# MgH2 (rutile): finding the strain along [110] under uniaxial stress that gives a target transverse strain

We sought the strain along [110] under uniaxial stress at which the transverse strain of MgH2 (rutile) reaches 0.060 %, within 0.010 %. The transverse strain was calculated with PET-OMAD-S in UPET. Only -1, -0.5, +0.5 and +1 % are available as settings for the runs.

The run at +1 % gives −0.128 %.

It is known that a crystal that is stretched in one direction usually shrinks across it. The result so far was too low, so the next setting was −0.5 %. This gave 0.057 %.

The search ends at −0.5 %, which gives 0.057 %. This took two runs.